## Determination of the thickness of a film with (100) faces at which NiPt (C2/m) attains a prescribed density of states near the Fermi level

At which thickness of a film with (100) faces does the density of states near the Fermi level of NiPt (C2/m) come to 1.70 states/eV per atom, within 0.01 states/eV per atom? Calculations with PBEsol, carried out in SIESTA, are used to answer this. Before these calculations, the structures were relaxed with PBE. Calculations can be carried out only at the following settings: 4.4, 8.7, 13.1 and 17.4 Å.

A first run is made at 13.1 Å. It gives 1.67 states/eV per atom. This is below the target. To learn which way to go, a second run is made at 17.4 Å, which gives 1.62 states/eV per atom.

The change was in the wrong direction. A run on the other side, at 8.7 Å, yields 1.70 states/eV per atom. This lies within the tolerance of the target value, and no further runs are needed.